We looked for the biaxial strain in the (0001) plane at which the minimum direct gap of In4Se3S (P3m1) comes to 0.208 eV, give or take 0.030 eV. All runs were done with PBE+D3(BJ) in GPAW 26.7.0. The available runs cover -1.5, -0.75, 0, +0.75 and +1.5 %, and nothing in between or beyond.

A first calculation at 0 % comes out at 0.472 eV. The target is lower than that, but one point isn't enough to know which way to go. A run at −0.75 % gives 0.602 eV. Drawing a straight line through the last two results puts the target near +1.52 %. The nearest setting we can use is +1.5 %, with a result of 0.225 eV. This is close enough to the target of 0.208 eV, and the search ends after three runs.